**Pressure needed for a target lattice parameter b in TiSi (Cmmm)**

The question is which pressure brings the lattice parameter b of TiSi (Cmmm) to 4.0353 Å, within 0.0080 Å. It is answered with PET-OMat-S in UPET 0.3.1. The data set covers 0, 2.5, 5 and 7.5 GPa and no other settings.

At 0 GPa, the first run gives 4.2070 Å. The value so far is too high. Since pressure usually shortens the lattice parameters, the next run uses 2.5 GPa. It gives 4.1455 Å.

The last two runs give a linear estimate of about 7.0 GPa. The next run is at 7.5 GPa, the nearest available setting. It gives 4.0383 Å. This is close enough to 4.0353 Å. The search is complete.

The following table gives every run in order.

```
pressure (GPa)   b (Å)
0               4.2070
2.5             4.1455
7.5             4.0383
```